For 13 crystals of three elements, the aim is to find one with an effective hole mass of 2.1 mₑ (tolerance 0.1 mₑ). The effective hole mass was obtained one candidate at a time, using r2SCAN in GPAW. For each candidate, band gap is already known from earlier calculations and is listed here:

| candidate | structure | band gap (eV) |
|---|---|---|
| SrHfO3 | I4/mcm | 4.664 |
| CsPbCl3 | cubic perovskite | 2.395 |
| CaZn2P2 | P-3m1 | 1.125 |
| YScN2 | P4/nmm | 0.469 |
| Cd5Te4Se | I-4 | 1.087 |
| LuScO3 | P3m1 | 4.066 |
| ZnHgSe2 | P-4m2 | 0.410 |
| Ti3Si5C8 | P-4 | 1.323 |
| ZnGe3O7 | C2 | 2.951 |
| TiSi2C3 | P3m1 | 0.895 |
| Be7HgTe8 | Pm | 1.475 |
| LaTaO4 | Cmmm | 2.824 |
| TiFeTe | half-Heusler | 1.293 |

Among crystals of three elements, band gap and effective hole mass mostly rise together according to earlier results. This trend was used to pick the next candidate.

Starting with Cd5Te4Se, a value of 0.2 mₑ is found.

Too low a value is obtained, so the search moves to a larger band gap. LuScO3, at 4.066 eV, gives 0.9 mₑ.

The value is too low. A candidate with a larger band gap, SrHfO3 at 4.664 eV, was calculated next and yields 2.1 mₑ.

This is therefore the crystal that was being looked for, with the target of 2.1 mₑ met within tolerance.